A search over biaxial strain in the (0001) plane for a chosen maximum zone-centre phonon frequency without LO shift of BiTeCl (P6_3mc)

The aim was to find the biaxial strain in the (0001) plane at which the maximum zone-centre phonon frequency without LO shift of BiTeCl (P6_3mc) reached 188 cm⁻¹, within 1 cm⁻¹. This was done with PBE+D3(BJ) calculations in VASP. The calculations were restricted to the settings 0, +1.5, +3 and +4.5 %, and no other values were accessible.

The search began at +4.5 %, which gave 178 cm⁻¹. Since the first run was at the limit of the range and gave too low a value, every remaining candidate lay on one side of it. The following run used +1.5 % and returned 188 cm⁻¹. This met the target: at +1.5 %, the result was 188 cm⁻¹.